Target: band gap equal to 4.785 eV within 0.200 eV, among 10 crystals that contain germanium. Method PBEsol, code CP2K 2026.2, one candidate per run. Before these calculations, all crystal structures were relaxed with r2SCAN. The table lists the candidates and their mean atomic mass, which is known in advance.

| candidate | mean atomic mass (u) |
|---|---|
| ZrSi3Ge2O12 (P1) | 28.5 |
| Si2GeN4 (R3m) | 26.4 |
| MgSc2GeO6 (P2_1/c) | 28.3 |
| PdGe (Pnma) | 89.5 |
| ZrSiGe2O8 (Pm) | 32.7 |
| Si2GeSnO8 (Imm2) | 31.3 |
| Cs3AuGe4 (Pmmn) | 110.8 |
| Si2GeO6 (C2) | 25.0 |
| ZrHf2GeO8 (Cm) | 54.1 |
| Zr2TaGe6 (C222) | 88.8 |

The choice is guided by earlier results for crystals that contain germanium, where a higher mean atomic mass mostly came with a smaller band gap.

1. Si2GeN4 first: 2.534 eV.
2. That is below target. Next is Si2GeO6, with a lower mean atomic mass of 25.0 u. Result: 4.757 eV.

This crystal meets the target within the tolerance. Total: two runs.